Finding a crystal with the wanted Young's modulus among crystals that contain scandium

Among 15 crystals that contain scandium, I wanted one with a Young's modulus of 112.8 GPa, to within 10.0 GPa. The Young's modulus was calculated with PET-OMAD-S in UPET 0.3.1 for one candidate at a time.

I collected the formation energy of the candidates from earlier calculations in this table:

| candidate | structure | formation energy (eV/atom) |
|---|---|---|
| YSc2InN4 | I4/mmm | -1.39 |
| Sc6SnB2Sb | P4/mmm | -0.67 |
| ScAlIn2N4 | Cmmm | -0.65 |
| LuScIn2N4 | Cm | -0.82 |
| CaSc2Sn2 | P4mm | -0.30 |
| Sc3AlInN5 | R3m | -1.43 |
| LuScPt2Bi2 | R3m | -0.95 |
| ScAl2Ga3N6 | P3m1 | -1.06 |
| Li2ScTaTe4 | P2/m | -0.81 |
| ScCdPS | R3m | -0.83 |
| ScPd3 | Cu3Au type | -0.86 |
| Sc2Cd2P2C | P-6m2 | -0.33 |
| Sc5InN6 | C2/m | -1.70 |
| YSc3InN5 | Cm | -1.56 |
| CaSc2Ge2 | P4mm | -0.44 |

For crystals that contain scandium, earlier results point to a pattern: a higher formation energy usually comes with a lower Young's modulus. That is what I went by here. The first candidate is ScCdPS, and its Young's modulus comes out as 27.9 GPa. That is too low, so next is a crystal with a lower formation energy: ScAl2Ga3N6, with -1.06 eV/atom. It gives 222.3 GPa. A straight line through the last two results puts the target at a formation energy of about -0.93 eV/atom. The nearest candidate left is LuScPt2Bi2 (-0.95 eV/atom), and it gives 117.8 GPa. This is the crystal I was looking for, so the search ends here.